For ZnHgTeSe (P3m1), the question is which thickness of a film with (11-20) faces brings the ionisation energy to 5.474 eV, within 0.010 eV. This is answered by calculations with PBEsol+D3(BJ) in GPAW. All structures used here were relaxed beforehand with r2SCAN. Runs are limited to 6.5, 8.6, 10.8 and 12.9 Å, and no intermediate settings are available.

Starting at 12.9 Å, we obtain 5.314 eV. A value that is too low at the outermost setting leaves only one direction for the search. The next run therefore used 10.8 Å, and the value obtained was 5.347 eV. This step went the right way without reaching the target. Continuing in the same direction to 8.6 Å gives 5.472 eV. The result is within the tolerance of the target value, so no further runs are needed.